This search looked for an estimated Vickers hardness of 3.5 GPa, within 0.2 GPa, among 12 crystals of space group Cm. The estimated Vickers hardness was computed candidate by candidate with PET-OMat-S in UPET 0.3.1.

Values of bulk modulus for all candidates were available from earlier calculations and are tabulated below.

```
candidate     bulk modulus (GPa)
AlIn2N3                   138.81
Al6Sb3AsP2                 58.39
Ga3InAsN3                 106.38
Al2GaIn3N6                143.76
Al5Sb2As2P                 61.11
Ge3Sn                      49.09
Al2In4Sb3As3               45.29
Ga5Sb4As                   46.09
Al3Ga2InP6                 74.94
GaIn2As2N                  67.90
Si5Ge8Sn3                  58.86
Al4GaAs5                   65.19
```

Among crystals of space group Cm, a higher bulk modulus had mostly gone with a higher estimated Vickers hardness in earlier results. The search used this as a guide, within crystals of space group Cm only. For Ga5Sb4As, the first candidate, the result was 4.5 GPa. Above target, so the search moved to a lower bulk modulus: Al2In4Sb3As3 (45.29 GPa) gave 3.4 GPa. This was the crystal sought, and the search for 3.5 GPa ended after two runs.